The volume per atom was to come to 10.4 Å³, within 0.6 Å³, for one of 11 crystals of three elements. The candidates were calculated singly with PET-OMAD-S in UPET 0.3.1. Each candidate's mean atomic mass, known beforehand, is given in the table below.

```
candidate  structure  mean atomic mass (u)
AlCuRh2       P4/mmm                 74.09
InPO4       I4_1/amd                 34.96
TaNb2P3       I4/mmm                 76.61
Mg7CdSi4       P-43m                 32.91
MgAuPt4          P-6                166.93
ZrSi2N4         Imma                 29.06
In2TeS        P4/mmm                 97.32
CaZn2Si2      P4/nmm                 45.40
Ge3PbTe4         R3m                116.94
Pd5PtGe3        Amm2                105.01
YB2C2         P4/mbm                 26.91
```

Among crystals of three elements, earlier results had shown that the volume per atom was mostly larger where the mean atomic mass was higher. The candidates were picked with this in mind. For CaZn2Si2, the first candidate, the volume per atom came out as 17.6 Å³. Being too high, the result pointed to a lower mean atomic mass. YB2C2 (26.91 u) was calculated next and gave 10.0 Å³. Its result matched 10.4 Å³ within the tolerance, which made it the crystal looked for.